The goal is a crystal with a density of 3.9 g/cm³, within 0.1 g/cm³. The candidates are 11 crystals that contain caesium. We compute them one after another with PBEsol in the unnamed code.

Each candidate is listed with its known mean atomic mass.

\begin{tabular}{lrr}
\hline
candidate & structure & mean atomic mass (u) \\
\hline
Cs2AgPdF6 & Fm-3m & 59.4 \\
CsPbF3 & cubic perovskite & 79.4 \\
Cs2SiF6 & Fm-3m & 45.3 \\
CsPH2O4 & P2\_1 & 28.7 \\
CsClO3 & R3m & 43.3 \\
CsK3Tl4O4 & P1 & 94.3 \\
Cs2InAuBr6 & Fm-3m & 105.7 \\
CsGeCl3 & R3m & 62.4 \\
Cs3AlF6 & Fm-3m & 54.0 \\
Cs2NF & Imm2 & 74.7 \\
CsErSe4 & P4/nbm & 102.7 \\
\hline
\end{tabular}

Earlier results for crystals that contain caesium show that a higher mean atomic mass mostly goes with a higher density. This trend guides the choice of candidates.

Our first candidate, CsK3Tl4O4, yields 6.4 g/cm³.

Since the value is above the target, we try CsClO3, with a lower mean atomic mass of 43.3 u. This gives 3.7 g/cm³.

A linear estimate from the last two results suggests a mean atomic mass near 47.1 u. The closest remaining candidate is Cs2SiF6, with 45.3 u. Its result is 3.9 g/cm³.

The search is complete after three runs, as this crystal meets the target within the tolerance.